On the share of Al replaced by Ga at which LiAlO2 (R-3m) attains a set refractive index at 589 nm with excitons

For LiAlO2 (R-3m), the share of Al replaced by Ga is varied until the refractive index at 589 nm with excitons equals 1.87 within 0.01. All runs use G0W0+BSE in VASP. The crystal structures had been relaxed with a different method, PBEsol, before these calculations. Calculations are possible at 0, 33.3, 66.7 and 100 % and at no other setting.

The first run is made at 0 %. Result: 1.74. An extreme setting was used first and produced a result below the target. Only one side of the range is left to search. 33.3 % gave 1.80. A linear estimate from the last two runs puts the target near 72 %. The closest setting available is 66.7 %, which gives 1.87. This result lies within the tolerance, so no further runs are needed. Total: three runs.